Finding the strain along [11-20] under uniaxial stress at which CoCu (WC type) reaches a target volume per atom

We now ask at which strain along [11-20] under uniaxial stress the volume per atom of CoCu (WC type) reaches 11.578 Å³, to within 0.005 Å³, and we answer this with calculations using MEAM in LAMMPS. The only settings at which we can run the calculation are -1, 0, +1 and +2 %.

Our first run is made at 0 % and returns 11.612 Å³.
We know that stretching a crystal usually gives it more volume. With the current value too high, this points us toward -1 %, and the run there gives 11.575 Å³.
Since this is within the tolerance of the target, the search ends at this point.
By interpolation between the runs, we can place the exact value of 11.578 Å³ at roughly -0.92 %.